For BN (zinc blende), the strain normal to the plane should reach −0.31 %, within 0.03 %. The task is to find the biaxial strain in the (111) plane at which this happens. Each run is an LDA calculation in GPAW 26.7.0. The calculations can only be done at -2, -1, +1 and +2 %.

The first calculation is at +1 %. The result is −0.16 %.

So far the result is too high. Since a crystal that is stretched in a plane usually gets thinner across it, the next setting should be +2 %. The run with +2 % gives −0.33 %.

The result matches −0.31 % within the tolerance. So the search stops after two runs.